We want the density of Ag (fcc) to come to 10.309 g/cm³, within 0.007 g/cm³, by changing the biaxial strain in the (001) plane. Calculations with r2SCAN in the unnamed plane-wave code show when it does. The choice is limited to -1.5, -0.75, 0, +0.75 and +1.5 %, the only settings at which runs can be made.

The search begins at −0.75 %, which gives 10.399 g/cm³. The current value is too high. Since stretching a crystal usually lowers its density, we choose +0.75 %, and the result is 10.322 g/cm³. The step helped but was too short. Continuing to +1.5 % gives 10.287 g/cm³. Neither +0.75 % nor +1.5 % lands within the tolerance, although their results lie on either side of 10.309 g/cm³. Of the two, +0.75 % comes closest, with 10.322 g/cm³. Linear interpolation suggests the target would be met at about +1.03 %.